CdO (rock salt): the share of Cd replaced by Mg at which a target lattice parameter a is reached

For CdO (rock salt), the share of Cd replaced by Mg is to be found at which the lattice parameter a comes to 4.615 Å, with a tolerance of 0.020 Å. The runs are done with PET-OMAD-S in UPET. Runs can be performed at the following settings only: 0, 25, 50, 75 and 100 %.

The first run is made at 75 %, and 4.396 Å is obtained. This lies below the target. To see which way to go, a second run is made at 50 %, which gives 4.521 Å. From a straight line through the last two results, the target is expected near 31 %. The run is made at 25 % and gives 4.618 Å. Since the tolerance is satisfied, the search stops at this point, after three runs.